The task was to find the biaxial strain in the (001) plane that brought the mean nearest-neighbour distance of AuSn4 (Ccce) to 2.851 Å, within 0.001 Å. Each run was a PBEsol calculation done in VASP. We restricted ourselves to -2.25, -1.5, -0.75 and 0 %, because no calculations could be carried out at any other setting.

As a starting point we chose −1.5 %. The result was 2.848 Å. At this point the value was too low. We knew that stretching a crystal usually moves its atoms apart, so we chose 0 % as the next setting, on the side that this pointed to. It gave 2.856 Å. From the last two points, a straight line gave about −0.94 % for the target. The nearest available setting was −0.75 %. It gave 2.851 Å. The value lay within the tolerance, and the search was complete after three runs.